I looked for the biaxial strain in the (100) plane at which ZrHfS4 (C2/m) has a density of 5.18 g/cm³, allowing 0.01 g/cm³ either way, and used PET-OMat-S+D3(BJ) in UPET 0.3.1 for every run. Runs can be done at -1, -0.5, 0, +0.5 and +1 % and at no other setting.

My first run was at 0 %. It gave 5.09 g/cm³. The value so far is too low. Since stretching a crystal usually lowers its density, I moved to −1 %, which gave 5.17 g/cm³. Since this lies within the tolerance, no further runs were needed. The search took two runs in total.